## Finding a crystal with a set minimum direct gap among crystals that contain silicon

Using HSEsol in VASP, I calculate the minimum direct gap of one candidate at a time, looking among 11 crystals that contain silicon for a value of 1.14 eV within 0.20 eV. Structures had been relaxed with PBE prior to these runs.

Below, I list the known mean atomic mass of every candidate.

```
candidate              mean atomic mass (u)
TiPtSi (half-Heusler)                 90.34
HfSiC2 (Pm)                           57.65
W2MoSi4Ge2 (C2)                       80.14
TiSi3O8 (C2/m)                        21.68
SiO2 (Pna2_1)                         20.03
SnSiO4 (C2)                           35.13
ZrSi3O8 (C2/m)                        25.29
ZnSiN2 (P3m1)                         30.37
Ti5SiN8 (I-4)                         27.11
Si2Sn (C2/m)                          58.29
HfSi3O8 (C2/m)                        32.56
```

Guide for the choice: in earlier results for crystals that contain silicon, crystals with a higher mean atomic mass have mostly had a smaller minimum direct gap.

The first candidate is ZrSi3O8, and its minimum direct gap comes out as 4.73 eV. Too high. I pick Si2Sn, with a higher mean atomic mass of 58.29 u, and get 1.14 eV. The result is close enough to 1.14 eV. I take this crystal as the answer.